### Tuning the longitudinal speed of sound of CsCl (CsCl type) by changing the share of Cl replaced by Br

For CsCl (CsCl type), we looked for the share of Cl replaced by Br at which the longitudinal speed of sound was 2.486 km/s, give or take 0.020 km/s. We ran PBEsol in VASP 6.6.1 at one setting after another. We restricted ourselves to 0, 33.3, 66.7 and 100 %, because no calculations could be carried out at any other setting.

We began with a run at 66.7 %, which gave 2.562 km/s. We were above the target and did not yet know the direction, so we tested 33.3 %. The result was 2.668 km/s.

The last two runs defined a straight line, which met the target at about 91 %. We chose 100 % as the nearest setting, and it gave 2.490 km/s. This met the target of 2.486 km/s within the tolerance, so we stopped.